Which crystal has a band gap of 2.3 eV, within 0.2 eV? There are 13 crystals of three elements to choose from. We calculate the band gap for one at a time, with mBJ in VASP. All structures were first relaxed. This was done with r2SCAN.

The mean atomic mass is known in advance for each crystal. Here are the values.

```
candidate  structure  mean atomic mass (u)
MgGeO3           R32                  29.0
Sc4AlN5         Immm                  27.7
Zn5Se4S          R3m                  67.5
LiGaTe2        I-42d                  83.0
Li7SbO6           R3                  19.0
ZnPtO3          Cmcm                  61.7
Zn5Se2S3         R3m                  58.1
Mg2Zn3O5        Imm2                  32.5
In2SbP          P3m1                  95.6
GaIn5N6         P31m                  60.7
Sc2Ge2O7        C2/c                  31.6
ZnAl2Se4         I-4                  62.2
ZrSnO4        P2_1/c                  45.7
```

To choose, we look at earlier results for crystals of three elements. There, a smaller band gap mostly goes with a higher mean atomic mass.

1. First we calculate Mg2Zn3O5. This gives 3.2 eV.
2. The value is above the target. The next candidate should have a higher mean atomic mass. We take ZrSnO4, whose mean atomic mass is 45.7 u. The result is 4.1 eV.
3. For ZrSnO4 the value moved the wrong way. The rule of thumb fails here. The mean atomic mass alone does not decide the result. We continue. We are too high. A crystal with a higher mean atomic mass should help. ZnAl2Se4 has 62.2 u and gives 3.4 eV.
4. By a linear estimate, the target needs a mean atomic mass of about 88.1 u. The nearest crystal left is LiGaTe2, with 83.0 u. Its value is 2.4 eV.

This is the crystal sought. We found it after four runs.